Out of 11 crystals that contain cadmium, I wanted one whose effective hole mass came to 0.36 mₑ within 0.04 mₑ. I ran PBEsol calculations in VASP 6.6.1, one candidate after another. The table below lists the minimum direct gap of each candidate, taken from earlier calculations.

```
candidate           minimum direct gap (eV)
Zn4CdSe5 (I-4m2)                        1.0
ZnCd2SeS2 (Imm2)                        1.0
MgZn8CdSe10 (P3m1)                      0.9
Zn3Cd2HgTe6 (P3m1)                      0.3
TiCdH2O4 (Pm)                           2.6
MgCd2HgSe4 (Cm)                         0.5
AlGaCdS4 (I-4)                          2.4
Be3Cd3SeS5 (P3m1)                       1.6
Mg2CdO3 (Immm)                          2.5
MgCd3HgS5 (R3m)                         0.7
Cd8Se7S (Pm)                            0.6
```

I relied on a trend seen in earlier results for crystals that contain cadmium: a larger minimum direct gap mostly came with a larger effective hole mass. The first candidate was Mg2CdO3, and its effective hole mass came out as 1.18 mₑ. The result was above the target, so the next candidate needed a smaller minimum direct gap. I chose Cd8Se7S (0.6 eV), which gave 0.18 mₑ. The last two points, on a straight line, pointed to a minimum direct gap of about 0.9 eV. Among the remaining crystals, MgZn8CdSe10 with 0.9 eV was closest. It gave 0.42 mₑ. From a linear estimate based on the last two results, the target corresponded to a minimum direct gap of roughly 0.8 eV. The closest remaining candidate was MgCd3HgS5, at 0.7 eV, which gave 0.27 mₑ. After four runs, I stopped the search with nothing found. The target was 0.36 mₑ. The results and the search rule put the wanted minimum direct gap between 0.7 eV and 0.9 eV, and no candidate left untried had a minimum direct gap there. The nearest we got was MgZn8CdSe10, with 0.42 mₑ.